The aim is to find the pressure at which HfAl2PbO6 (I-42m) has a mean nearest-neighbour distance of 1.9921 Å, within 0.0020 Å. Method: PET-MAD-S 1.6 in UPET. The available settings are 0, 5, 10 and 20 GPa, and no others can be run.

At 5 GPa the result is 1.9789 Å. 0 GPa comes next, because pressure usually brings the atoms closer together and the value so far is too low. It gives 1.9924 Å.

This meets the target of 1.9921 Å within the tolerance, and the search ends after two runs. Between the runs, the target of 1.9921 Å lies at about 0.11 GPa.